**Crystals of space group P-4m2: selecting by elastic constant C44**

Which of these 12 crystals of space group P-4m2 has an elastic constant C44 of 167 GPa, within 6 GPa? Each candidate is calculated in turn, with LDA in VASP 6.6.1.

The table lists the volume per atom of each candidate. The values come from earlier calculations.

\begin{tabular}{lr}
\hline
candidate & volume per atom (Å³) \\
\hline
SiPbS4 & 22.392 \\
Al2PN & 14.501 \\
Al2SbAs & 25.520 \\
Al3InSb4 & 29.929 \\
In2SbAs & 30.537 \\
Ga2SbAs & 24.915 \\
ZnHg3Te4 & 31.901 \\
GePb2C & 24.495 \\
GaInN2 & 12.988 \\
B2PN & 8.459 \\
AlGaIn2Sb4 & 30.869 \\
GaAlN2 & 10.687 \\
\hline
\end{tabular}

Among crystals of space group P-4m2, earlier results link the two properties. When the volume per atom is larger, the elastic constant C44 is mostly lower. The choice follows this.

1. First candidate: GaInN2, giving 110 GPa.
2. Too low. Next comes a crystal with a smaller volume per atom, B2PN (8.459 Å³). Result: 258 GPa.
3. Draw a straight line through the last two results. The target falls at a volume per atom of roughly 11.244 Å³. Next: GaAlN2, with 10.687 Å³. It gives 170 GPa.

The tolerance is met, so this is the crystal we wanted.